Among 10 crystals of three elements, we search for one with a minimum direct gap of 3.6 eV, within 0.2 eV, calculating each candidate in turn with HSE06 in the unnamed plane-wave code. Below, each candidate appears with its known mean atomic mass.

```json
[
  {"candidate": "YCuO2", "structure": "R-3m", "mean atomic mass (u)": 46.11},
  {"candidate": "HgZnTe2", "structure": "P3m1", "mean atomic mass (u)": 130.29},
  {"candidate": "AsNO", "structure": "I2_12_12_1", "mean atomic mass (u)": 34.98},
  {"candidate": "Ga3AsN2", "structure": "Cmc2_1", "mean atomic mass (u)": 52.02},
  {"candidate": "CaCuAs", "structure": "P6_3/mmc", "mean atomic mass (u)": 59.52},
  {"candidate": "InAsF6", "structure": "R-3", "mean atomic mass (u)": 37.97},
  {"candidate": "ScIn3N4", "structure": "P-43m", "mean atomic mass (u)": 55.68},
  {"candidate": "Nb6PbO16", "structure": "Amm2", "mean atomic mass (u)": 44.37},
  {"candidate": "MgGeO3", "structure": "R-3", "mean atomic mass (u)": 28.99},
  {"candidate": "Mg2Cd3Se5", "structure": "I-4m2", "mean atomic mass (u)": 78.07}
]
```

Among crystals of three elements, a higher mean atomic mass mostly goes with a smaller minimum direct gap, according to earlier results. The search uses this to pick its next candidate.

We begin with Mg2Cd3Se5, which gives 2.2 eV. Too low. We turn to ScIn3N4, whose mean atomic mass is lower at 55.68 u, and obtain 2.1 eV. Here the rule of thumb fails: ScIn3N4 lands further from the target, and the mean atomic mass proves only a rough guide. The search continues. To raise the value, we try AsNO, with a mean atomic mass of 34.98 u, which is lower. It returns 4.7 eV. Drawing a straight line through the latest two points, we expect the target at a mean atomic mass of about 43.74 u. Nb6PbO16, with 44.37 u, is the nearest choice and returns 3.6 eV. This is the crystal the search is after, found after four runs.